Finding a crystal with a given formation energy among crystals that contain tantalum

We want to find, among 8 crystals that contain tantalum, one with a formation energy of −0.3194 eV/atom, give or take 0.0700 eV/atom. Candidates are calculated one after another with PBE in VASP. The mean nearest-neighbour distance of each candidate is already known from earlier calculations and is listed below.

| candidate | mean nearest-neighbour distance (Å) |
|---|---|
| HfTaO4 (I4_1/a) | 2.009 |
| Ta2Cu (P4/mmm) | 2.604 |
| TaNb2C3 (C2/m) | 2.233 |
| TaSi2C3 (Imm2) | 1.938 |
| TaVRe2 (P2/m) | 2.670 |
| ZrTa6SiC4 (P-6m2) | 2.321 |
| Ti2TaSiC2 (P6_3mc) | 2.235 |
| Li3TaTe4O12 (P1) | 1.913 |

Among crystals that contain tantalum, a larger mean nearest-neighbour distance has mostly gone with a higher formation energy in earlier results. We use this to choose the next candidate.

The first candidate is TaNb2C3, and its formation energy comes out as −0.6320 eV/atom. This is below the target, so we move to a crystal with a larger mean nearest-neighbour distance, namely ZrTa6SiC4 (2.321 Å), which gives −0.5235 eV/atom. Too low, then, so we look for a larger mean nearest-neighbour distance and pick Ta2Cu (2.604 Å). The result is 0.6727 eV/atom. The results gathered so far, together with the search rule, narrow the mean nearest-neighbour distance of the wanted crystal to between 2.321 Å and 2.604 Å. As there are no untried candidates in that range, the search ends here. The closest we got was ZrTa6SiC4's value of −0.5235 eV/atom.